Finding the share of N replaced by P at which BN (wurtzite) reaches a target mean nearest-neighbour distance

The question addressed here is which share of N replaced by P brings the mean nearest-neighbour distance of BN (wurtzite) to 1.817 Å, to within 0.020 Å, and it is answered by a series of GFN1-xTB calculations with tblite. Runs are available at 0, 25, 50, 75 and 100 % and at no other setting.

The first run, at 50 %, gives 1.710 Å. This value is too low, and since a single run does not show which way to go, a second run is made at 25 %. It gives 1.636 Å. The linear estimate from the last two runs places the target at roughly 86 %, so the next run is made at 75 %, the nearest setting available. It gives 1.804 Å. Since this falls inside the tolerance, the search ends, after three runs in total.